# A target formation energy among crystals that contain titanium

Using PBE in Quantum ESPRESSO 7.5, I calculate the formation energy of one candidate at a time until one of 17 crystals that contain titanium reaches -1.654 eV/atom, within 0.100 eV/atom. The following table lists the mean nearest-neighbour distance for every candidate, as known from earlier calculations.

| candidate | structure | mean nearest-neighbour distance (Å) |
|---|---|---|
| BaCaTi2O6 | Imm2 | 2.0122 |
| ZrTi2Nb2N5 | R3m | 2.1806 |
| Hf3TiN4 | Pm-3m | 2.2430 |
| TiTa5C6 | Cmmm | 2.2078 |
| TiSnSe4 | I-4m2 | 2.5730 |
| HfTiO4 | P2/c | 1.9619 |
| Ba2ZrTiO6 | P4mm | 2.1925 |
| Ti2WSiC2 | P6_3mc | 2.2076 |
| HfTiMo2CN3 | P3m1 | 2.1876 |
| TiRu2W | P4/mmm | 2.6514 |
| TiTaMo2 | Heusler | 2.7691 |
| TiAl4 | R-3m | 2.7959 |
| TiIrO4 | I-4m2 | 1.9780 |
| TiAlCoCu | P4mm | 2.5212 |
| Ti3VSi4Ge4 | Imm2 | 2.6536 |
| TiInO3 | R3c | 2.0319 |
| Hf2Ti2CN3 | R-3m | 2.2057 |

Earlier results on crystals that contain titanium link a larger mean nearest-neighbour distance to a higher formation energy in most cases, and I rely on that when picking candidates.

1. I start with HfTiO4, whose formation energy comes out as -3.286 eV/atom.
2. The result lies below the target. Next I take Hf3TiN4, with a larger mean nearest-neighbour distance of 2.2430 Å, and obtain -1.716 eV/atom.

This is the crystal I was looking for, so the search ends here.